# Selecting from crystals of three elements by density

Target: a density of 6.718 g/cm³ ± 0.300 g/cm³, sought among 13 crystals of three elements. Each candidate is a separate PBEsol calculation in GPAW.

The mean atomic mass of each candidate is already known and is listed below.

| candidate | structure | mean atomic mass (u) |
|---|---|---|
| Zr3HfSe8 | Cmmm | 90 |
| AlGaSe3 | R-3c | 67 |
| CuAuSn | I4/mmm | 126 |
| Al2AuBi2 | C2/c | 134 |
| Mn2BiAs | P-6m2 | 98 |
| Li3Os4Si3 | C2/m | 87 |
| ZnPbS2 | I4/mcm | 84 |
| Cd2SeS | P6_3mc | 84 |
| TiTa2C2 | R-3m | 87 |
| GeSnPb2 | P3m1 | 151 |
| VCrS4 | Cmmm | 39 |
| In2SnF6 | Fm-3m | 51 |
| CdRh2Sn | Heusler | 109 |

Earlier results for crystals of three elements show that those with a higher mean atomic mass mostly have a higher density, and this guided the choice of candidates. The search begins with In2SnF6, whose density comes out at 4.862 g/cm³. The value is below the target, so AlGaSe3 is chosen for its higher mean atomic mass of 67 u. Its result is 5.131 g/cm³. As the result falls short of the target, the next candidate has a higher mean atomic mass. ZnPbS2 (84 u) yields 6.915 g/cm³. The result lies within the tolerance, which makes this the crystal being looked for.